At which share of N replaced by As does the entropy at 298 K of AlN (wurtzite) reach 22.1 J/(K·mol of atoms), to within 0.9 J/(K·mol of atoms)? Calculations with PET-OMAD-S in UPET answer the question. The available runs cover 0, 16.7, 66.7, 83.3 and 100 % and nothing in between.

At 16.7 %, the first calculation yields 13.8 J/(K·mol of atoms). The result lies below the target, and one run cannot tell whether to raise or lower the setting. A second run at 0 % probes this and gives 10.6 J/(K·mol of atoms).

A straight line through the last two runs reaches the target at about 60 %. The nearest available setting is 66.7 %, which gives 22.5 J/(K·mol of atoms). The run at 66.7 % gives 22.5 J/(K·mol of atoms), close enough to 22.1 J/(K·mol of atoms), and the search ends after three runs.

The following table collects each run described so far, from first to last.

| share replaced (%) | entropy at 298 K (J/(K·mol of atoms)) |
|---|---|
| 16.7 | 13.8 |
| 0 | 10.6 |
| 66.7 | 22.5 |